Calculations with rev-vdW-DF2, performed in Quantum ESPRESSO, are used to determine the biaxial strain in the (001) plane at which Sn2TeSe (Amm2) attains a mean nearest-neighbour distance of 2.87 Å, to within 0.01 Å. The set of settings at which calculations were possible is limited to -3, -1.5, 0, +1.5 and +3 %.

The starting point is 0 %, for which the calculation returns 2.84 Å. The result falls short of the target, but one run alone does not show which way to move. A second run at -1.5 % gives 2.85 Å. Drawing a straight line through the two most recent results suggests about -4.5 %. The run is therefore made at -3 %, the nearest available setting, and yields 2.87 Å. The search is thus complete after three runs: -3 % gives 2.87 Å, which is within the tolerance.